The biaxial strain in the (0001) plane is varied until the in-plane stress of CoAg3 (P-6m2) comes to −2.45 GPa, within 0.40 GPa. The runs use MACE-MPA-0 in MACE. Runs can only be done at -2, -1, +1 and +2 %.

The first setting is +1 %, and it gives 1.95 GPa. So far the result is too high. It is known that more stretching needs more tensile stress. This points to −2 % as the next setting, which gives −5.09 GPa. A straight line through the last two runs reaches the target at about −0.9 %. The nearest available setting is −1 %, which gives −2.32 GPa. This is within the tolerance, and the search ends after three runs.